Adjusting pressure to reach a chosen lattice parameter a in YSc3InN5 (Imm2)

Aim: find the pressure at which the lattice parameter a of YSc3InN5 (Imm2) reaches 3.247 Å, within 0.003 Å. Calculations with r2SCAN in VASP 6.6.1 answer this. Runs are possible only at 0, 5, 10 and 15 GPa.

The first run, at 0 GPa, gives 3.272 Å.

Result so far: too high. From physics, pressure usually shortens the lattice parameters. The search therefore continues with 10 GPa, which gives 3.223 Å.

The last two runs define a straight line. It meets the target near 5.1 GPa. The closest setting is 5 GPa, which gives 3.246 Å.

The target 3.247 Å is met within the tolerance. The search ends here.

The runs are collected in the table below. The order is that of execution.

\begin{tabular}{lr}
\hline
pressure (GPa) & a (Å) \\
\hline
0 & 3.272 \\
10 & 3.223 \\
5 & 3.246 \\
\hline
\end{tabular}